We have 8 crystals of space group Fm-3m that contain fluorine and want one with an elastic constant C44 of 7.1 GPa, allowing 0.2 GPa. Calculations with r2SCAN in VASP are made for one candidate at a time.

Earlier calculations have already provided the mean nearest-neighbour distance for all candidates. They are collected in the following table.

| candidate | mean nearest-neighbour distance (Å) |
|---|---|
| HfVF6 | 1.9982 |
| Rb2KAlF6 | 2.1370 |
| Cs2PdF6 | 2.2068 |
| Rb2KScF6 | 2.3018 |
| ZrVF6 | 2.0230 |
| Cs2PtF6 | 2.2334 |
| Rb2KAsF6 | 2.3250 |
| Cs2MnF6 | 2.1208 |

We let earlier results for crystals of space group Fm-3m that contain fluorine guide the choice. In those, a larger mean nearest-neighbour distance mostly came with a lower elastic constant C44.

First we calculate HfVF6 and find 12.9 GPa.

Too high, then, and so the next candidate should have a larger mean nearest-neighbour distance. We take Cs2PtF6 (2.2334 Å) and find 7.9 GPa.

A straight line through the last two results puts the target at a mean nearest-neighbour distance of about 2.2710 Å. Among the crystals left, Rb2KScF6 comes nearest, with 2.3018 Å, and it gives 8.8 GPa.

For Rb2KScF6, the result went the wrong way despite the rule of thumb. Clearly the mean nearest-neighbour distance does not decide everything, and the search goes on. Since we are above the target, we choose a crystal with a larger mean nearest-neighbour distance. Rb2KAsF6, at 2.3250 Å, gives 7.0 GPa.

That is close enough to the target of 7.1 GPa, so this crystal is our answer.